Target: mean nearest-neighbour distance of NbVO5 (Cc) equal to 1.7759 Å, within 0.0004 Å. The strain along [001] under uniaxial stress needed is found from PBE calculations in VASP. Calculations can be carried out at 0, +1.5, +3 and +4.5 % and at no other settings.

A first run at 0 % gives 1.7846 Å. With the first value too high and the first setting already at the edge of the range, all remaining candidates lie on one side. The run at +3 % followed, giving 1.7789 Å. A straight line through the last two runs reaches the target at about +4.6 %. The nearest available setting, +4.5 %, gives 1.7759 Å. This is within the tolerance, and the search ends.